Out of 11 crystals of space group P3m1 that contain nitrogen, which one comes to a shear modulus of 170.22 GPa, within 4.00 GPa? We check the candidates one after another with PBEsol in the unnamed code. Previous calculations provide a starting point: the formation energy of each candidate, shown here.

\begin{tabular}{lr}
\hline
candidate & formation energy (eV/atom) \\
\hline
Ti3TaAl2N2 & -1.1714 \\
Zr2HfC2N & -1.3167 \\
Al2Ga4P3N3 & -0.4585 \\
ZrHf2TaN4 & -1.6993 \\
HfTa2CN2 & -1.1555 \\
ZrMo2CN2 & -0.6252 \\
Ti3NbAl2N2 & -1.1839 \\
Al2In4PN5 & -0.2469 \\
ScAl2InN4 & -1.0747 \\
HfMoN & -0.8874 \\
Ti3VAl2N2 & -1.1898 \\
\hline
\end{tabular}

Among crystals of space group P3m1 that contain nitrogen, a higher formation energy has mostly gone together with a lower shear modulus in earlier results. That helps decide which candidate to try.

We start with Ti3VAl2N2, which comes out at 129.16 GPa. Since the value falls short, we look for a lower formation energy and choose ZrHf2TaN4, with -1.6993 eV/atom. Its result is 170.94 GPa. This is the crystal we were looking for.